The question is which of 11 crystals of three elements has a band gap of 8.65 eV, within 0.20 eV. The band gap is calculated with PBE0 in the unnamed plane-wave code, one candidate at a time.

The table below lists the volume per atom for each candidate, taken from earlier calculations.

| candidate | structure | volume per atom (Å³) |
|---|---|---|
| Mg3SnO | Pm-3m | 16.41 |
| H4NF | P6_3mc | 10.14 |
| MgHgSe2 | P-4m2 | 27.85 |
| BaZrO3 | cubic perovskite | 14.73 |
| GaGeTe | R-3m | 28.73 |
| Al2GaP3 | P3m1 | 20.46 |
| Ga3BAs4 | Amm2 | 20.37 |
| BaHCl | P4/nmm | 23.32 |
| Cs2SnI6 | Fm-3m | 46.12 |
| LiHS | Ama2 | 15.70 |
| Cd2TeSe | P-4m2 | 32.02 |

Within crystals of three elements, previous results suggest that a larger volume per atom usually comes with a smaller band gap, so the volume per atom serves as a guide. The crystal LiHS comes first, and its band gap turns out to be 5.39 eV. As the result is too low, the search moves to a smaller volume per atom and takes H4NF (10.14 Å³), which comes out at 8.59 eV. With this the result falls inside the tolerance, which identifies the crystal that was looked for.